Screening crystals of four elements by effective electron mass

This entry searches 13 crystals of four elements for one whose effective electron mass is 0.85 mₑ to within 0.03 mₑ. Candidates are calculated one after another with HSE06, using the unnamed plane-wave code. Earlier calculations give the minimum direct gap of each candidate, as listed in the table below.

```
candidate	structure	minimum direct gap (eV)
AlIn2AsP2	Cm	1.7
Na2BiSbO4	C2	2.2
ScAlGa2O6	C2/m	3.6
BaHfAl2O6	R32	4.8
BaCaTi2O6	Pmm2	4.0
La2ScGaO6	C2/m	5.8
ScAlIn2O6	C2/m	3.2
BaTi2PbO6	Pmm2	3.4
GaIn2AsP2	Cm	1.2
K2TaNbO6	R3m	3.7
Y2ScAlO6	C2/m	5.9
LiLuRhSb	F-43m	1.2
Ga6SbAsP4	C222	1.5
```

For crystals of four elements, earlier calculations indicate that where the minimum direct gap is larger, the effective electron mass is mostly larger as well. This trend steers the search.

The first candidate is K2TaNbO6, with a calculated effective electron mass of 0.60 mₑ. That is too low, so a crystal with a larger minimum direct gap is chosen next: BaHfAl2O6, whose minimum direct gap is 4.8 eV. It gives 0.54 mₑ. The result for BaHfAl2O6 moved away from the target, against the rule of thumb, so the minimum direct gap is clearly not all that counts. The search continues nonetheless. As the result is too low, the search moves to a larger minimum direct gap and takes Y2ScAlO6 (5.9 eV), which comes out at 0.87 mₑ. This meets the target of 0.85 mₑ within the tolerance, so this crystal is the match, after three runs.